The task is to find which of 15 crystals that contain sulfur has a band gap of 2.954 eV, within 0.100 eV. We shall calculate the band gap with optB88-vdW in CP2K, taking one candidate after another. Note for beginners: the structures were not relaxed with the same method. That step was done beforehand with PBEsol. For every candidate we already know the mean atomic mass, as shown in the following table.

```
candidate          mean atomic mass (u)
LiGaS2 (Pna2_1)                      35
MgCd3Se3S (R3m)                      79
GaInS3 (R3c)                         56
Pb2TeS (Ima2)                       144
ZnCd4Se3S2 (Imm2)                    82
MgZnS2 (R3m)                         38
Mg2Zn3Se2S3 (R3m)                    50
Nb5Te2S2 (C2/m)                      87
Sc4Se3S (Pm-3m)                      56
Al3In9S14 (Pm)                       60
ZrZnCu2S4 (I-42m)                    51
Cd3Se2S (P-3m1)                      88
TiAg4S4 (I-42m)                      68
Al9In3S14 (Pm)                       40
Mg2ZnHgS4 (P4mm)                     55
```

In earlier results for crystals that contain sulfur, the mean atomic mass and the band gap mostly move in opposite directions, with a higher mean atomic mass going with a smaller band gap. This tells us which candidate to pick. We start with MgCd3Se3S, whose band gap comes out as 0.869 eV. That is too low, so we pick a crystal with a lower mean atomic mass: MgZnS2, whose mean atomic mass is 38 u. It gives 2.398 eV. We are below the target, so we go to LiGaS2, whose mean atomic mass is lower at 35 u. This gives 2.891 eV. LiGaS2 meets the target with 2.891 eV.